### Screening crystals of three elements for a chosen refractive index

In this exercise, the refractive index of 11 crystals of three elements is calculated candidate by candidate with PBEsol in VASP, until one is found at 2.91 within 0.05. Earlier calculations provide the minimum direct gap for every candidate. These values are collected below.

```
candidate         structure  minimum direct gap (eV)
PbTiO3     cubic perovskite                      1.6
TaSbO5                   Pm                      2.0
Mg2TiO4               I-42d                      4.3
ScGaP2                 P3m1                      1.4
Ge2SnO6                  C2                      2.7
Al3As2P              Cmc2_1                      1.9
SrCaF4                 R-3m                      7.0
NaLi2P              Heusler                      2.4
Li2GeO3              Cmc2_1                      3.8
NaTlCl2              P4/mmm                      3.1
MgZn5Te6               Pmm2                      1.3
```

Since earlier results for crystals of three elements show that a larger minimum direct gap mostly accompanies a lower refractive index, we let the minimum direct gap guide the choice.

We begin with Li2GeO3, for which the calculation gives 1.75.

As the result is too low, we proceed to MgZn5Te6, whose minimum direct gap of 1.3 eV is smaller. The calculation gives 2.91.

The result matches the target of 2.91 within the tolerance, so this is the crystal we were looking for.